The workflow varies the biaxial strain in the (0001) plane for ZnTe (P6_422). It stops when the calculated mean nearest-neighbour distance is within 0.0010 Å of 2.6894 Å. All runs use r2SCAN in GPAW. Runs are possible only at the following settings: 0, +0.75, +1.5 and +2.25 %.

The starting setting is 0 %. The calculated value there is 2.6825 Å. The current value is too low. It is known that stretching a crystal usually moves its atoms apart. The search therefore moves to +0.75 %, which gives 2.6899 Å. This value lies within the tolerance. The search is complete after two runs. An interpolation between the runs puts the exact value of 2.6894 Å at about +0.699 %.